The question considered here is which pressure gives In2SbAs (P-4m2) a minimum optical phonon frequency of 33.4 cm⁻¹, to within 0.6 cm⁻¹. It is answered with RPBE calculations carried out in SIESTA 5.4.2. The set of settings at which calculations were possible is limited to 0, 1.5, 3 and 4.5 GPa.

Calculated at 0 GPa, the value is 44.8 cm⁻¹. A value that is too high at an extreme setting leaves only one direction open. Accordingly, 1.5 GPa was examined next, and it gave 42.0 cm⁻¹. Since the last step fell short, the next run proceeds further in the same direction, to 3 GPa. It gives 39.6 cm⁻¹. The value approached the target without reaching it, so the setting is taken further, to 4.5 GPa, where the result is 33.4 cm⁻¹. This value meets the target of 33.4 cm⁻¹ within the tolerance, so no further runs are required.